Screening crystals of space group C2/m by minimum direct gap

I looked for a crystal among 15 crystals of space group C2/m with a minimum direct gap of 2.773 eV within 0.200 eV, calculating one candidate at a time with HSE06@PBE in GPAW 26.7.0. These values rest on structures relaxed with r2SCAN+D3(BJ).

Below is the mean atomic mass of each candidate, which is already known.

| candidate | mean atomic mass (u) |
|---|---|
| ZrHf2Se6 | 102 |
| GaSe | 74 |
| W2TeSe3 | 122 |
| YCl3 | 49 |
| MoTeSe | 101 |
| TeI | 127 |
| PtSn2S6 | 69 |
| IrBr3 | 108 |
| SnH4N2F2 | 21 |
| AlSe | 53 |
| In4Se3S | 91 |
| SiCl3 | 34 |
| Cd3Bi2S2Cl8 | 74 |
| InBr3 | 89 |
| HfSn2S6 | 68 |

In earlier results for crystals of space group C2/m, the minimum direct gap was mostly smaller where the mean atomic mass was higher. I took this as the guide for the search.

1. W2TeSe3 comes first. The calculation gives 1.700 eV.
2. The result is below the target, so I took ZrHf2Se6, with a lower mean atomic mass of 102 u. It gives 1.338 eV.
3. Against the rule of thumb, ZrHf2Se6 moved the value away from the target. The mean atomic mass evidently does not decide alone. I continued from there. Since the value is too low, the next choice is GaSe, whose mean atomic mass is lower at 74 u. The result is 2.166 eV.
4. The last two results give a linear estimate of about 53 u for the mean atomic mass. Among the remaining candidates, AlSe is nearest at 53 u. It gives 2.815 eV.

So this crystal is the one that was wanted, and no further candidates need to be checked.